**Control of Fermi velocity in NbMo (Cmmm) by biaxial strain in the (100) plane**

Using VASP at the PBEsol level, we search for the biaxial strain in the (100) plane at which NbMo (Cmmm) attains a Fermi velocity of 7.4 ×10⁵ m/s, to within 0.1 ×10⁵ m/s. The search is restricted to the discrete settings -1.5, 0, +1.5 and +3 %.

An initial run at 0 % yields 7.8 ×10⁵ m/s. With the result too high and only one point available, the trend cannot be inferred, so we also calculate at -1.5 %, obtaining 8.0 ×10⁵ m/s. From a linear estimate through the last two points, the target should lie at roughly +3.0 %. At +3 %, the closest available setting, we obtain 6.9 ×10⁵ m/s. A linear estimate based on the last two runs places the target near +1.0 %. The closest setting available is +1.5 %, which yields 7.4 ×10⁵ m/s. The result agrees with 7.4 ×10⁵ m/s to within the tolerance, so the search ends here, after four runs in total.